# Searching crystals of space group C2 for a chosen formation energy

Among 11 crystals of space group C2, we looked for a crystal whose formation energy came to -2.34 eV/atom, to within 0.09 eV/atom, running LDA in CP2K for one candidate at a time.

From earlier calculations we already had the volume per atom of each candidate, listed below.

| candidate | volume per atom (Å³) |
|---|---|
| Si3Ge2SnN8 | 10.7 |
| Ga2In4Sb3P3 | 26.9 |
| Sn2Pb3Te3SeS | 29.0 |
| CaMg5N4 | 12.8 |
| Sn4Pb6Te6Se3S | 29.2 |
| Mg2Ge2As3P | 23.3 |
| Zn2Sn2SbP3 | 23.5 |
| B3SbO6 | 10.6 |
| Ca3Mg3N4 | 14.7 |
| AlGa2As2P | 21.4 |
| Ca2SiGeSn2O10 | 12.1 |

We relied on a trend from earlier results for crystals of space group C2: a larger volume per atom mostly came with a higher formation energy.

We started with Sn2Pb3Te3SeS, which gave -0.37 eV/atom.

Since the result was above the target, we moved to a smaller volume per atom and took CaMg5N4 (12.8 Å³), which gave -0.86 eV/atom.

The value was too high. Next came Si3Ge2SnN8, a crystal with a smaller volume per atom (10.7 Å³), and it gave -0.80 eV/atom.

This time the rule of thumb failed. Si3Ge2SnN8 took us further from the target, so the volume per atom was not all that counted. We kept going. To bring the value down, the next pick had a smaller volume per atom. It was B3SbO6, whose volume per atom was 10.6 Å³, and the result was -2.35 eV/atom.

So this crystal was the one, and the search ended.